# A search among films that contain selenium for a specified ionisation energy

Which of 9 films that contain selenium has an ionisation energy of 5.32 eV, within 0.06 eV? The ionisation energy is calculated for one candidate at a time with PBE in SIESTA. Prior to these calculations, all structures were relaxed using r2SCAN. Previous calculations give the following band gaps for the candidates.

```
candidate        crystal structure    film  band gap (eV)
InCuSeS(010)                    Cc   8.0 Å            0.9
SnPbSe2(11-20)                R-3m  17.3 Å            0.6
Zn5Te4Se(11-20)                R3m   8.5 Å            2.0
Cd2HgSeS2(010)                  Cm   8.3 Å            1.5
ZnCdSeS(11-20)                 R3m  10.0 Å            1.7
RbBSe3(001)                 P2_1/c   5.9 Å            1.6
BaSe2(010)                    C2/c   7.2 Å            0.8
Zn2SeS(11-20)                 P3m1   7.8 Å            2.8
Zn5TeSe2S2(100)               Imm2   8.0 Å            1.9
```

Earlier results for films that contain selenium show that those with a larger band gap mostly also have a higher ionisation energy. This relation guides the choice of the next candidate.

The search starts with Zn2SeS(11-20), and the result is 5.90 eV.

The last value being too high, Zn5Te4Se(11-20) follows, with a smaller band gap of 2.0 eV. It returns 5.32 eV.

This crystal therefore meets the requirement, and the search concludes after two runs.